The aim is to find the thickness of a film with (010) faces at which the mean nearest-neighbour distance of W2MoN3 (Cm) equals 2.1219 Å to within 0.0020 Å. Calculations were performed with PBE in the unnamed plane-wave code. Within this data set, the setting takes the values 4.3, 5.7, 7.2 and 8.6 Å only.

A first run was made at 7.2 Å. It gives 2.1167 Å. This is below the target. A single run does not show which direction to take, so a second run was made at 4.3 Å, giving 2.0918 Å. The previous change moved the value away from the target. A run on the opposite side, at 8.6 Å, gives 2.1223 Å. This value lies within the tolerance of the target, and the search stops here.